The task is to find the biaxial strain in the (0001) plane at which NaRhO2 (R-3m) has an electronic permittivity of 6.66, within 0.02. The runs use PBEsol in VASP. Only the following settings are available: -0.75, 0, +0.75 and +1.5 %.

A first calculation at 0 % yields 6.76.

A second run is needed to find the direction, since the value is too high. At -0.75 % it gives 6.67.

The target was 6.66. This result is within the tolerance, so the search ends.